## Determination of the strain along [001] under uniaxial stress at which YN (rock salt) reaches a target density

Objective: find the strain along [001] under uniaxial stress at which the density of YN (rock salt) reaches 5.94 g/cm³ within 0.01 g/cm³. Each run is a PBEsol calculation in VASP. Runs are available only at the following settings: -0.75, 0, +0.75 and +1.5 %.

Run 1, at +1.5 %: 5.92 g/cm³. The current result is too low. It is known that stretching a crystal usually lowers its density. Accordingly, 0 % is chosen next. Result: 5.97 g/cm³. A straight line through the last two runs reaches the target at about +0.90 %. The nearest available setting is +0.75 %, which gives 5.94 g/cm³. This is within the tolerance, and the search ends.